Matching a target shear modulus within a set of crystals that contain tungsten

Which of 15 crystals that contain tungsten has a shear modulus of 44.6 GPa, within 5.0 GPa? We calculate the shear modulus with PET-MAD-S 1.6 in UPET, one candidate at a time. The following table shows the formation energy for all candidates, known from earlier calculations.

| candidate | formation energy (eV/atom) |
|---|---|
| HfW2MoN4 (P-3m1) | -0.623 |
| W3MoSi8 (Immm) | -0.349 |
| HfWSi (P3m1) | 0.046 |
| NbW2SiGe5 (Cm) | -0.051 |
| Ti2W3 (C2/m) | -0.114 |
| WMo2 (Fmmm) | -0.001 |
| Al10WMo (P312) | -0.218 |
| ReWS6 (P4/mmm) | 0.022 |
| TaW (CsCl type) | -0.082 |
| HfWSi4 (F222) | -0.296 |
| VWSi2C4 (P3m1) | 0.085 |
| W2MoN3 (R3) | -0.193 |
| Ta3WC4 (R-3m) | -0.493 |
| AlWC2 (P3m1) | 0.182 |
| Hf2WMoN4 (P-6m2) | -1.026 |

We pick candidates with one trend in mind. In earlier results for crystals that contain tungsten, a higher formation energy mostly came with a lower shear modulus.

The first candidate is NbW2SiGe5, and its shear modulus comes out as 139.2 GPa. The result is above the target. We therefore pick a crystal with a higher formation energy, AlWC2 (0.182 eV/atom), and get 45.2 GPa. This lies within the tolerance of the target, so we have found our crystal.